The aim of this part of the work was to locate the pressure for which the density of TlBiS2 (R-3m) equals 8.624 g/cm³ within a tolerance of 0.040 g/cm³. The calculations were carried out with LDA in ABINIT. Since runs are possible only at 0, 2, 4 and 6 GPa, the answer is restricted to these values.

The search started from 0 GPa, which gives a value of 7.856 g/cm³. It is known that pressure raises the density. As the current result was too low, this pointed to 2 GPa as the next setting, and the run there gave 8.136 g/cm³. From a linear estimate through the previous two runs, the target should lie at about 5.5 GPa. The closest setting that can be used is 6 GPa, and it gives 8.615 g/cm³. This value lies within the tolerance, so the search was complete after three runs.